Objective: a maximum zone-centre phonon frequency without LO shift of 940.62 cm⁻¹ ± 3.00 cm⁻¹ for Si2GeN4 (R3m), reached by adjusting the strain along [0001] under uniaxial stress. Method: PBE, run in the unnamed plane-wave code. Runs can only be made at the following settings: -3, -1.5, 0, +1.5 and +3 %.

The initial calculation is made at 0 % and returns 910.09 cm⁻¹. The value falls short of the target. To establish which way to go, a run at -3 % follows. It gives 940.62 cm⁻¹. The search ends here, since the result is close enough to the target. Total: two runs.